This search looked for the share of Ni replaced by Pd that brought the lattice parameter a of Ni3Pt2 (C2/m) to 8.5946 Å, with a tolerance of 0.0600 Å, using PET-OMat-S in UPET. Calculations could be carried out only at 0, 33.3, 66.7 and 100 %.

At 66.7 %, the first run gave 8.7075 Å.

The value was above the target. Since one run gave no direction, a second run followed at 100 %, giving 8.8877 Å.

The last two runs, joined by a straight line, pointed to about 46 %. At 33.3 %, the closest available setting, the result was 8.4148 Å.

No available setting met the tolerance. Settings 33.3 % and 66.7 % were neighbours whose results bracketed the target of 8.5946 Å, yet both fell outside the tolerance. The closest result, 8.7075 Å, came from 66.7 %. Linear interpolation between them placed the target at about 54 %.